Finding the biaxial strain in the (0001) plane that gives TaMoTe4 (P-6m2) a wanted density of states near the Fermi level

Here we search for the biaxial strain in the (0001) plane that gives TaMoTe4 (P-6m2) a density of states near the Fermi level of 0.578 states/eV per atom, within 0.005 states/eV per atom, using rev-vdW-DF2 in Quantum ESPRESSO 7.5. Keep in mind that runs can be done at -2, -1, 0, +1 and +2 % and nowhere in between.

A first run at 0 % gives 0.552 states/eV per atom.

That is too low, and one run does not show which way to go, so we try -1 %. It gives 0.578 states/eV per atom.

That is close enough to the target of 0.578 states/eV per atom, and we are done after two runs.